**Which of the crystals of the CsCl type has the wanted density?**

Question: which of these 15 crystals of the CsCl type reaches a density of 2.05 g/cm³, within 0.40 g/cm³? We answer it with SCAN in GPAW, one candidate per run. Each candidate has a known mean atomic mass. You find it in the following table.

```
candidate	mean atomic mass (u)
AlAg	67.43
ZrHf	134.86
MgPd	65.36
SrCd	100.02
YRh	95.91
InRh	108.86
VMn	52.94
TaRu	141.01
CsI	129.91
FePd	81.13
LiAu	101.95
CaCd	76.24
PtBi	202.03
LiCl	21.20
CdAu	154.69
```

For crystals of the CsCl type, earlier results show that a higher mean atomic mass mostly goes with a higher density. We use this to pick the next candidate.

1. First we calculate AlAg. Its density is 7.00 g/cm³.
2. The result is too high. Next comes a crystal with a lower mean atomic mass. We take LiCl (21.20 u) and get 2.03 g/cm³.

The search ends here, after two runs. This is the crystal we looked for.